Looking among crystals of space group P2/m that contain oxygen for one with the wanted degree of spin polarisation near the Fermi level

Using PBE in VASP, the degree of spin polarisation near the Fermi level of 10 crystals of space group P2/m that contain oxygen is calculated one at a time until one comes to 87.6 %, within 0.5 %.

The mean atomic mass of each candidate is already known and is listed below.

| candidate | mean atomic mass (u) |
|---|---|
| Li4MnCuO4 | 21 |
| Li2VInO4 | 30 |
| LiCo2O4 | 27 |
| NaLiFe2O4 | 26 |
| Li2ScVO4 | 22 |
| NaLiNi2O4 | 26 |
| Li2VGaO4 | 25 |
| Li4FeCuO4 | 21 |
| LiV2AgO4 | 35 |
| LiNi2AgO4 | 37 |

In earlier results for crystals of space group P2/m that contain oxygen, the ones with a higher mean atomic mass were mostly the ones whose degree of spin polarisation near the Fermi level was lower, and that guided the order of the search.

1. Starting with LiNi2AgO4, the result was 23.2 %.
2. The result lies below the target. The next candidate was Li2ScVO4, with a lower mean atomic mass of 22 u, and it gave 100.0 %.
3. A straight line through the last two results puts the target at a mean atomic mass of about 24 u. Of the candidates left, Li2VGaO4 comes nearest, at 25 u, and it gave 100.0 %.
4. Since the result is above the target, I moved to a higher mean atomic mass and took LiCo2O4 (27 u), which gave 87.8 %.

That matches the target of 87.6 % within the tolerance, so this is the crystal I was looking for. It took four runs to find it.